The biaxial strain in its plane is sought at which VWSe4 (single layer) has a mean nearest-neighbour distance of 2.4950 Å, to within 0.0010 Å. The mean nearest-neighbour distance is calculated with PBEsol using VASP 6.6.1. Runs can be performed at 0, +1, +2 and +4 %, and at no other setting.

At 0 %, the first run yields 2.4869 Å.

It is known that stretching a crystal usually moves its atoms apart. As the value was too low, the search moved to +1 %, and the result was 2.4920 Å.

A straight line through the last two runs reaches the target at about +1.6 %. The nearest available setting is +2 %, which gives 2.4954 Å.

The deviation from the target is within the tolerance. The search therefore ends.